### Selection from films with (100) faces on the basis of net spin moment per atom

The aim was to find which of 11 films with (100) faces has a net spin moment per atom of 1.3 μB to within 0.1 μB. Candidates were calculated one after another with VASP 6.6.1 at the r2SCAN level. All calculations were performed on geometries previously relaxed with PBEsol. The density of states near the Fermi level of each candidate, as known from earlier calculations, is listed in the following table.

| candidate | crystal structure | film | DOS within 0.2 eV of the Fermi level (states/eV per atom) |
|---|---|---|---|
| HfMnAl2Ge2(100) | – | 8 Å, Hf at the surface | 0.34 |
| CoNi2Cu2Ir(100) | – | 12 Å, Ir at the surface | 0.79 |
| VAl3(100) | I4/mmm | 5.6 Å | 0.53 |
| Fe2As(100) | P4/nmm | 8.9 Å | 0.80 |
| Hf3TiTa2Si4(100) | – | 14 Å, Ti at the surface | 0.53 |
| CoCu4(100) | – | 7 Å, Cu at the surface | 0.46 |
| VRh2Sn(100) | I4/mmm | 8.0 Å | 0.65 |
| Fe3NiP2(100) | Pmn2_1 | 3.5 Å | 0.82 |
| CaCo2P2(100) | I4/mmm | 7.6 Å | 0.48 |
| Fe2Ni5(100) | C2/m | 10.0 Å | 0.92 |
| FeNi2Pd2Pt(100) | C2 | 4.3 Å | 0.80 |

Earlier results for films with (100) faces show that those with a higher density of states near the Fermi level mostly have a larger net spin moment per atom. This trend was used to guide the choice of candidates. The first candidate was VAl3(100), for which a net spin moment per atom of 0.2 μB was obtained. The result lay below the target. Accordingly, a candidate with a higher density of states near the Fermi level was selected, namely Fe2Ni5(100) (0.92 states/eV per atom), which gave 1.3 μB. With this value, the crystal sought was found, and no further candidates were examined.